Target: a volume per atom of 8.635 Å³, within 0.700 Å³, for one of 11 crystals that contain germanium. Calculations are done one at a time with PET-OMAD-S in UPET 0.3.1. For each candidate the table gives the mean atomic mass, which is known beforehand.

| candidate | structure | mean atomic mass (u) |
|---|---|---|
| HfSi3Ge3C | Pmm2 | 61.58 |
| Ge3Sn3TeSe3S2 | Amm2 | 83.55 |
| Ge5Sn7 | P3m1 | 99.51 |
| Zr2SiGe3N8 | Cm | 38.61 |
| Ge4SnC | I-4m2 | 70.21 |
| RhGe | Pnma | 87.77 |
| CsRbGeI3Br3 | C2 | 101.27 |
| Nb2W2Si3Ge | Pmm2 | 88.80 |
| SiGe3O8 | P2/m | 31.16 |
| Si8Ge3C | Cm | 37.88 |
| ZrSi4GeN8 | Pm | 27.73 |

Among crystals that contain germanium, a higher mean atomic mass mostly goes with a larger volume per atom, according to earlier results. The choice follows this.

First candidate: Ge4SnC, with a volume per atom of 20.311 Å³.

To bring the value down, SiGe3O8 is chosen (mean atomic mass 31.16 u, lower). Result: 9.017 Å³.

It meets the target of 8.635 Å³. This is the crystal sought.